**The pressure at which BaCaHf2O6 (I-42m) reaches a target lattice parameter c**

For BaCaHf2O6 (I-42m), we search for the pressure that brings the lattice parameter c to 8.2656 Å. A result within 0.0020 Å counts as a match. The method is r2SCAN+D3(BJ)-ATM, and the program is the unnamed code. Only the following settings are possible for the runs: 0, 1.5, 3 and 4.5 GPa.

We begin with a run at 1.5 GPa. It gives 8.2973 Å. The result was too high, so the setting had to change. From physics, pressure usually shortens the lattice parameters. This points to 4.5 GPa, which gave 8.2670 Å. This result is within the tolerance. The search took two runs in total.